**Screening crystals of space group Cmc2_1 for a target band gap**

Task: find which of 11 crystals of space group Cmc2_1 has a band gap of 1.69 eV, within 0.09 eV. Band gap is calculated one candidate at a time with mBJ in VASP 6.6.1. Geometries come from an earlier relaxation with PBEsol. The table gives the known mean atomic mass of every candidate.

```
candidate  mean atomic mass (u)
InB2N3                       30
Ge2As2O                      62
In2BN3                       47
Ti2N2O                       28
Sc2AlN3                      26
Si2As2O                      44
AlIn2As3                     80
Al3P2N                       26
Al2InAs3                     66
Sc2GaN3                      34
Li2GeO3                      22
```

Earlier results for crystals of space group Cmc2_1 mostly pair a higher mean atomic mass with a smaller band gap. The next candidate is chosen on that basis.

Starting with Al3P2N, the calculated band gap is 2.74 eV. The value is too high. Si2As2O, whose mean atomic mass is higher at 44 u, gives 1.65 eV. This is close enough to 1.69 eV. The crystal sought has been found after two runs.